On the biaxial strain in the (0001) plane needed for a given minimum direct gap in SiGe3O8 (R-3)

For SiGe3O8 (R-3), the aim is a minimum direct gap of 1.192 eV, within 0.040 eV, and the biaxial strain in the (0001) plane needed for it is sought through calculations with PBEsol in VASP. Runs could be performed at -2.4, -1.2, 0, +1.2 and +2.4 % and at no other settings.

To begin with, a run at 0 % gives 1.692 eV.

Too high as it stands, the result leaves the direction open, so the next run is placed at +2.4 %. It gives 1.198 eV. The result falls within the tolerance, which concluded the search.